At which biaxial strain in the (001) plane does the band gap of SnO2 (rutile) reach 2.76 eV, within 0.02 eV? Calculations with HSE06@PBE in GPAW answer this. Relaxation of the structures was done earlier, with r2SCAN. The available settings are -1.6, -0.8, 0, +0.8 and +1.6 %, and no others.

The calculation at 0 % comes first. It gives 2.85 eV. Too high. One point cannot show the direction. We try −1.6 % and get 3.03 eV. A linear estimate from the last two runs gives about +0.80 %. The closest setting we can use is +0.8 %. The result is 2.77 eV. This meets the target 2.76 eV. No further runs are needed.